The task is to identify, among 11 crystals of space group I-4, a crystal whose bulk modulus equals 70 GPa within 6 GPa. Calculations are performed with SevenNet-l3i5 in SevenNet 0.13.0 for one candidate at a time.

The following table lists the mean nearest-neighbour distance of each candidate, as known from earlier calculations.

```
candidate   mean nearest-neighbour distance (Å)
Sn9C                                      2.574
InAg2BS4                                  2.186
LiGa2CuSe4                                2.458
LiSiBS4                                   2.046
W2SiGeO8                                  1.814
SrCaMo2O8                                 1.930
Ga2CuAuSe4                                2.468
GeCO4                                     1.466
YMg4NbO8                                  1.926
ZnCdSi2As4                                2.439
HfGe2SnO8                                 1.851
```

Earlier results for crystals of space group I-4 show that those with a larger mean nearest-neighbour distance mostly have a lower bulk modulus, and this guides the choice of the next candidate.

The calculation for Ga2CuAuSe4, the first candidate, yields 57 GPa.

Since the result lies below the target, we turn to a crystal with a smaller mean nearest-neighbour distance, namely ZnCdSi2As4 at 2.439 Å. It gives 61 GPa.

The result is below the target, so we continue with InAg2BS4, a candidate with a smaller mean nearest-neighbour distance (2.186 Å), and obtain 65 GPa.

The crystal therefore matches the target within the tolerance and is the one the search was looking for.